Which biaxial strain in the (110) plane gives NaBr (rock salt) a volume per atom of 25.53 Å³, within 0.02 Å³, is determined here by calculations with SCAN in GPAW. Runs could be performed at -1.5, -1, -0.5 and 0 % and at no other settings.

At 0 %, the first run yields 26.02 Å³. The value so far was too high. Since stretching a crystal usually gives it more volume, the next run moved to -0.5 %, which gave 25.86 Å³. Drawing a straight line through the last two results puts the target near -1.53 %, so the next run is at -1.5 %, the closest setting available. It gives 25.53 Å³. Since this is within the tolerance of the target value, the search was complete after three runs.